## Locating the share of N replaced by P that yields a desired electron affinity for BN (single layer)

This section locates the share of N replaced by P at which the calculated electron affinity of BN (single layer) equals 4.325 eV, within 0.200 eV. All runs use PBEsol in Quantum ESPRESSO. The accessible settings are restricted to 0, 33.3, 66.7 and 100 %.

The first run, at 33.3 %, gives 2.710 eV.

Too low, but a single point leaves the direction open, so a second run follows at 100 %. It yields 4.296 eV.

This lies within the tolerance, and the search ends after two runs.